The task is to find the share of N replaced by C at which Si2GeN4 (Pm) has a lattice parameter b of 2.981 Å, to within 0.001 Å. The answer is sought through PBEsol calculations in VASP 6.6.1. Results can be obtained at 0, 4.17, 6.25 and 12.5 % and at no other setting.

Starting at 4.17 %, one obtains 2.976 Å. With the value too low and only one run available, the direction is unknown, and a second run at 12.5 % returns 2.996 Å. A straight line through the last two runs reaches the target at about 6.3 %. The nearest available setting, 6.25 %, gives 2.981 Å. The result meets the target within the tolerance, and the search stops here, after three runs.

For reference, the runs are set out below in the order in which they were made.

```
share replaced (%)  b (Å)
4.17                2.976
12.5                2.996
6.25                2.981
```